At which pressure does the lattice parameter b of ZrTi2SnO8 (Pmm2) come to 3.5018 Å, to within 0.0030 Å? We answer this question with PW91 calculations in SIESTA 5.4.2. Runs may be carried out at 0, 3, 6 and 9 GPa, and at no other settings.

Starting at 0 GPa, we obtain 3.5447 Å.

We know from physics that pressure usually shortens the lattice parameters. With the present value too high, the appropriate next setting is 6 GPa, and the calculation there gives 3.5023 Å.

The result is within the tolerance, so the target of 3.5018 Å is met and no further runs are needed.